**Screening crystals of space group Cmmm by Young's modulus**

Here the question is which of 8 crystals of space group Cmmm has a Young's modulus of 88.48 GPa, within 5.00 GPa. To answer it, I calculate the Young's modulus with r2SCAN in the unnamed plane-wave code, one crystal at a time. I start from the mean nearest-neighbour distance of each candidate, known from earlier calculations:

```
candidate  mean nearest-neighbour distance (Å)
HfGeO4                                   1.931
ZrTa                                     2.938
TiGeO4                                   1.906
WMo2O9                                   1.897
Co2IrSn3                                 2.627
ZrGeO4                                   1.936
ThMoB4                                   2.057
TiSnO4                                   1.981
```

I choose the next candidate using a trend from earlier results: in crystals of space group Cmmm, a larger mean nearest-neighbour distance mostly comes with a lower Young's modulus. I start with ThMoB4, whose Young's modulus comes out as 450.30 GPa. The result lies above the target. Next I take ZrTa, with a larger mean nearest-neighbour distance of 2.938 Å, and obtain 90.50 GPa. With this crystal I have found the one with 88.48 GPa, after two runs in all.